I looked among 11 crystals that contain tin for a mean nearest-neighbour distance of 2.15 Å, within 0.04 Å. The mean nearest-neighbour distance was calculated for one candidate after another, with PBEsol in VASP 6.6.1. The table below gives the known mean atomic mass of every candidate.

```
candidate           mean atomic mass (u)
CeSn3 (Cu3Au type)                124.06
Ca3Sn2O7 (Cmcm)                    39.14
CdSnTeSe (P4/mmm)                 109.42
Si4GeSn (I-4m2)                    50.61
NbSnO4 (R-3m)                      45.94
Ge3Sn3N8 (Pm)                      49.01
CuSn2 (I4/mcm)                    100.32
PbSnS2 (Fd-3m)                     97.51
SiSnC (P3m1)                       52.94
MgSnO3 (C2/m)                      38.20
EuZnSn (Immm)                     112.02
```

I relied on a trend seen in earlier results for crystals that contain tin: where the mean atomic mass is higher, the mean nearest-neighbour distance is mostly larger as well.

For the first candidate, CeSn3, the mean nearest-neighbour distance is 3.28 Å. The result lies above the target, so the next candidate was NbSnO4, with a lower mean atomic mass of 45.94 u. Its result is 2.12 Å. I therefore take this crystal as the answer to the search, after two runs in total.